## Solving for the biaxial strain in the (001) plane at which In2AsP (P-4m2) reaches a target density

The question is at which biaxial strain in the (001) plane the density of In2AsP (P-4m2) reaches 5.22 g/cm³. A tolerance of 0.01 g/cm³ is allowed. Calculations with PET-OMAD-S in UPET 0.3.1 answer it. The available settings are -2.4, -1.2, 0, +1.2 and +2.4 %. No others can be used.

The search begins at +1.2 %. This gives 5.15 g/cm³.

The value so far is too low. We know that stretching a crystal usually lowers its density. The next setting is therefore 0 %. It gives 5.20 g/cm³.

The last step went the right way but not far enough. So the next run is at -2.4 %, further on. It gives 5.32 g/cm³.

The results at -2.4 % and 0 % bracket the target. We try -1.2 %, which lies in between. The value is 5.26 g/cm³.

The settings -1.2 % and 0 % are neighbours. The target 5.22 g/cm³ lies between their results. Neither result is within the tolerance. The closest is 0 %, with 5.20 g/cm³. A straight line between the two results reaches the target at about -0.4 %.